Target: transverse strain of Mo4Se5S3 (Cm) equal to 0.26 % (tolerance 0.02 %). Varied: strain along [010] under uniaxial stress. Method: r2SCAN+D3(BJ), VASP. The permitted settings are -1, -0.5, +0.5 and +1 %. No other values can be requested.

The first run, at +0.5 %, gives -0.09 %.

Value so far: too low. Physically, a crystal that is stretched in one direction usually shrinks across it. The search therefore moves to -1 %, with the result 0.25 %.

The result matches 0.26 % within the tolerance. The search ends after two runs.